Finding the biaxial strain in the (0001) plane that gives Tl2SnAs2S6 (P-3) a chosen band gap

At which biaxial strain in the (0001) plane does the band gap of Tl2SnAs2S6 (P-3) reach 1.70 eV, to within 0.04 eV? Calculations with GLLB-SC in GPAW are used to find out. The calculations use structures that had previously been relaxed with r2SCAN. Only the settings -2.4, -1.2, 0, +1.2 and +2.4 % are available for calculation.

At 0 %, the starting point, the result is 1.99 eV.

Too high, then. Since one run alone does not indicate the direction, we make a second at +1.2 % and obtain 1.72 eV.

Since this is close enough to 1.70 eV, the search ends at this point.